Finding the share of W replaced by Ta at which PtW3 (Pm-3n) reaches a given formation energy

The formation energy of PtW3 (Pm-3n) depends on the share of W replaced by Ta. We seek the setting that gives 0.04 eV/atom, within 0.02 eV/atom, using calculations with r2SCAN in GPAW. Only the settings 0, 16.7, 66.7, 83.3 and 100 % may be used for runs. Intermediate values are not accessible.

The first run, at 66.7 %, gives -0.29 eV/atom.
This is too low. With a single run the direction is not yet known, so a second run is made at 0 %. It gives 0.05 eV/atom.
This agrees with the target within the tolerance, and the search concludes.
By interpolation between the runs, a value of precisely 0.04 eV/atom would be expected at about 2.0 %.